Search over share of S replaced by Te for the target band gap of CaS (rock salt)

At which share of S replaced by Te does the band gap of CaS (rock salt) reach 1.66 eV, within 0.04 eV? We answer this with revPBE calculations in FLEUR. A relaxation with PBEsol precedes these calculations and supplies the crystal structures. Our setup supports runs at 0, 25, 50, 75 and 100 % only.

At 25 %, the first calculation yields 2.07 eV. Too high, and with only one run the right direction is unclear, so we probe 0 %, which returns 2.39 eV. A straight line through the last two runs reaches the target at about 57 %. The nearest available setting is 50 %, which gives 1.76 eV. The direction is right, the step too small. A run further on, at 75 %, yields 1.66 eV. That is within the tolerance, which ends the search after four runs.